The search described below seeks the biaxial strain in the (0001) plane at which YbMg2Sb2 (P-3m1) has a minimum direct gap of 2.204 eV, within 0.030 eV, with every run done with HSE06 in VASP. Before these calculations, all structures were relaxed with PBEsol. Runs are available at -1.5, -0.75, 0, +0.75 and +1.5 % and at no other settings, which means the setting in question can only be one of these.

A first calculation at +1.5 % yields 1.700 eV. With the first run placed at an extreme setting and its result too low, the remaining choices all lay on one side of it. The search therefore continued with 0 %, and the result there was 2.016 eV. From a straight line through the last two runs, the target should be reached at about -0.89 %. The next run is therefore made at -0.75 %, the nearest setting available, and gives 2.198 eV. Since the value is within the tolerance, the search ends at this run, having used three runs in total.